Sought: a crystal among 11 elemental crystals whose minimum optical phonon frequency is 47.48 cm⁻¹, within 4.00 cm⁻¹. The minimum optical phonon frequency is obtained with SevenNet-l3i5 in SevenNet, for one candidate at a time.

The volume per atom of each candidate, known from earlier calculations, is listed in the following table.

```
candidate  structure  volume per atom (Å³)
Co               hcp                10.810
Al               hcp                16.484
Ga              Cmce                20.359
Au               hcp                18.180
Re               hcp                15.092
Sn          I4_1/amd                28.362
Ni               hcp                10.820
Ge          P6_3/mmc                23.892
Nb               hcp                18.974
Ti               hcp                17.366
C           P6_3/mmc                 5.718
```

For elemental crystals, earlier results indicate that the minimum optical phonon frequency mostly falls as the volume per atom rises. Candidates were therefore chosen on this basis. The search begins with Ni, which gives 141.85 cm⁻¹. Since the value is too high, a candidate with a larger volume per atom is chosen. Re (15.092 Å³) gives 79.71 cm⁻¹. The straight line through the two latest results indicates a volume per atom of about 17.308 Å³. Among those left, Ti, at 17.366 Å³, is nearest. It yields 89.27 cm⁻¹. The result for Ti has moved away from the target, against the rule of thumb, so the volume per atom is not all that counts. The search is continued. With the result too high, Nb is taken next, as its volume per atom of 18.974 Å³ is larger. It gives 62.62 cm⁻¹. A straight line through the last two results puts the target at a volume per atom of about 19.888 Å³. Of the remaining candidates, Ga comes closest with 20.359 Å³, and it gives 49.15 cm⁻¹. The target 47.48 cm⁻¹ is thereby met, so this crystal was taken as the one looked for.